**Setting the maximum zone-centre phonon frequency without LO shift of Ge (P6_3/mmc) by biaxial strain in the (0001) plane**

This search uses PBEsol in GPAW to find out at which biaxial strain in the (0001) plane the maximum zone-centre phonon frequency without LO shift of Ge (P6_3/mmc) comes to 285.06 cm⁻¹, within 0.20 cm⁻¹. Runs can be done only at 0, +1.2, +2.4 and +3.6 %, and at no other settings.

We start at 0 %, which gives 289.19 cm⁻¹. Run one used an extreme setting, and its value was too high. That leaves settings on one side only, and +2.4 % comes next, giving 285.04 cm⁻¹. That falls within tolerance, which finishes the search in two runs.